At which share of Ge replaced by Si does the density of states near the Fermi level of MgCo6Ge6 (P6/mmm) reach 0.546 states/eV per atom, give or take 0.004 states/eV per atom? Calculations with RPBE in VASP can answer that. Before these calculations, the structures had been relaxed with PBEsol. The choice is limited to the settings that can actually be calculated, namely 0, 33.3, 66.7, 83.3 and 100 %.

The first run, at 33.3 %, gives 0.513 states/eV per atom.

That is too low, and a single run does not show which way to go, so the next run is at 66.7 %. It gives 0.487 states/eV per atom.

That step went the wrong way, so the next run is on the other side, at 0 %. It gives 0.548 states/eV per atom.

That is within the tolerance, so the search ends here after three runs.

The following table gathers the runs from start to finish, in the order they were made.

| share replaced (%) | DOS within 0.4 eV of the Fermi level (states/eV per atom) |
|---|---|
| 33.3 | 0.513 |
| 66.7 | 0.487 |
| 0 | 0.548 |